To find the biaxial strain in the (001) plane that gives Zn3CdSeS3 (Cm) a density of 4.600 g/cm³ (within 0.006 g/cm³), I ran a series of Stillinger-Weber calculations in LAMMPS. Only the following settings can be run: -0.8, 0, +0.8 and +1.6 %.

Starting at +0.8 %, the calculation gives 4.558 g/cm³.
So far the result is too low, and because stretching a crystal usually lowers its density, the search moves to -0.8 %. That run gives 4.641 g/cm³.
Fitting a straight line to the last two runs gives roughly -0.01 %. Taking the nearest available setting, 0 %, the result is 4.599 g/cm³.
This result is close enough to 4.600 g/cm³, and the search ends after three runs.

For reference, the table below lists every run from above in the order they were run.

| strain (%) | density (g/cm³) |
|---|---|
| 0.8 | 4.558 |
| -0.8 | 4.641 |
| 0 | 4.599 |